The task is to find, among 16 crystals of four elements, one whose band gap is 1.526 eV within 0.200 eV. The band gap comes from sX-LDA calculations in VASP, run for one candidate at a time. The crystal structures were relaxed with HSE06 beforehand, and these calculations use those geometries.

Here is the mean atomic mass for all candidates, which was known beforehand.

```json
[
  {"candidate": "Cu2HgGeS4 (I-42m)", "mean atomic mass (u)": 66},
  {"candidate": "Sc2GeSnO7 (Cm)", "mean atomic mass (u)": 36},
  {"candidate": "AlGa3Ag4S8 (C2)", "mean atomic mass (u)": 58},
  {"candidate": "Al3GaAg4S8 (C2)", "mean atomic mass (u)": 52},
  {"candidate": "Y2CdSiO6 (R-3)", "mean atomic mass (u)": 41},
  {"candidate": "Ga2CuPS2 (I-4m2)", "mean atomic mass (u)": 50},
  {"candidate": "Cs2NiBrCl5 (I4mm)", "mean atomic mass (u)": 65},
  {"candidate": "In2CdSiO6 (R-3)", "mean atomic mass (u)": 47},
  {"candidate": "ScInCu2S4 (P222_1)", "mean atomic mass (u)": 52},
  {"candidate": "Sc2In2P3F3 (C2)", "mean atomic mass (u)": 47},
  {"candidate": "Lu2CdSiO6 (R-3)", "mean atomic mass (u)": 59},
  {"candidate": "BaNaVF6 (P312)", "mean atomic mass (u)": 36},
  {"candidate": "ScInAg2S4 (P222_1)", "mean atomic mass (u)": 63},
  {"candidate": "ZnAl4As4Se (R3m)", "mean atomic mass (u)": 55},
  {"candidate": "La2CdSiO6 (R-3)", "mean atomic mass (u)": 51},
  {"candidate": "AlGaAg2S4 (I-4)", "mean atomic mass (u)": 55}
]
```

The choice follows a trend seen in earlier results for crystals of four elements: those with a higher mean atomic mass mostly have a smaller band gap.

1. For Al3GaAg4S8, the first candidate, the result is 2.677 eV.
2. The last result lies above the target. Going to a higher mean atomic mass, the choice is Lu2CdSiO6 with 59 u, giving 4.632 eV.
3. Lu2CdSiO6 broke the rule of thumb and moved the result away from the target, so more than the mean atomic mass is involved. The search continues. To bring the value down, the next candidate has a higher mean atomic mass: Cs2NiBrCl5 (65 u). The result is 1.366 eV.

With this result inside the tolerance, the search is complete after three runs.